Calculations with PBE in the unnamed plane-wave code are run on one candidate at a time to find which of 12 crystals of space group Im-3m has a volume per atom of 11.89 Å³, within 1.00 Å³.

Each candidate's mean atomic mass was already known, and these values are collected below.

```
candidate  mean atomic mass (u)
KSc3Si4                   35.79
NbC4                      28.19
KIr3                     153.94
Na3F4                     20.71
Na4Au                     57.79
Sr4La                     97.88
Tl4Br                    179.48
Mg3TiB4                   20.50
Cd3Pb4Te                 161.70
MoSi3                     45.05
Na3TlCl4                  51.89
Os4C                     154.59
```

The choice of candidates followed a trend seen in earlier results for crystals of space group Im-3m, where a higher mean atomic mass mostly comes with a larger volume per atom.

Calculating KIr3 first yields a volume per atom of 19.43 Å³. Being above the target, this calls for a lower mean atomic mass. The next candidate is therefore Sr4La, whose mean atomic mass of 97.88 u leads to 60.32 Å³. The result for Sr4La moved away from the target, against the rule of thumb, which shows that the mean atomic mass is not all that matters. The search continues from here. To bring the value down, the search turns to Mg3TiB4, which has a lower mean atomic mass of 20.50 u. Its result is 11.50 Å³. This crystal is therefore the one the search was looking for, found after three runs.